Finding the biaxial strain in the (100) plane that gives LaYV2O8 (I-4) a set mean nearest-neighbour distance

We calculate the mean nearest-neighbour distance of LaYV2O8 (I-4) with SevenNet-0 in SevenNet at several values of the biaxial strain in the (100) plane until it equals 1.8698 Å within 0.0005 Å. Runs can be made at -3, -2, -1 and 0 % only.

A first run at −1 % yields 1.8679 Å.

The current value is too low. As stretching a crystal usually moves its atoms apart, 0 % is the setting to try next. It gives 1.8699 Å. This is within the tolerance of the target, so the search ends.